Calculations with GFN1-xTB in tblite locate the strain along [11-20] under uniaxial stress that brings the maximum zone-centre phonon frequency without LO shift of BN (P-6m2) to 1319.54 cm⁻¹, within 8.00 cm⁻¹. Values exist only at -3, -1.5, 0, +1.5 and +3 %, with no intermediate settings.

The first run, at +1.5 %, gives 1235.91 cm⁻¹. The value is too low, and one run does not show which way to go, so +3 % is tried next: 1218.92 cm⁻¹. That step moved away from the target, so the search turns to 0 %, with 1254.67 cm⁻¹. Going further in the same direction, the run at -1.5 % gives 1296.76 cm⁻¹. A linear estimate places the target at about -2.3 %. The run at the nearest setting, -3 %, yields 1335.73 cm⁻¹. The search finds no suitable setting. Results for -3 % and -1.5 %, which are neighbours, bracket 1319.54 cm⁻¹ without either falling within the tolerance. Interpolating linearly between them gives about -2.4 %, while the closest actual setting is -3 %, at 1335.73 cm⁻¹.